Here we search for the biaxial strain in the (110) plane that gives LaCo2P2 (I4/mmm) a density of 6.40 g/cm³, with a tolerance of 0.01 g/cm³, by running SevenNet-l3i5 calculations in SevenNet. Runs are available at 0, +1, +2 and +3 % and at no other settings.

To begin, we try +2 %. The result is 6.48 g/cm³.

The result is too high, and stretching a crystal usually lowers its density. Following that, we choose +3 % for the next run and obtain 6.41 g/cm³.

This result is close enough to the target, so the search stops after two runs.